The target is a lattice parameter a of 4.0358 Å for ZrSnPb2O6 (P4/mmm), with a tolerance of 0.0050 Å. The setting varied is pressure. Each run is an LDA calculation in VASP 6.6.1. The choice of setting is limited to 0, 4, 8 and 16 GPa.

The search starts at 0 GPa. The result there is 4.0929 Å.

A value that is too high calls for a change of setting. It is known that pressure usually shortens the lattice parameters. This points to 8 GPa. With 8 GPa, the value is 4.0364 Å. That is within the allowed distance from 4.0358 Å. The search is complete.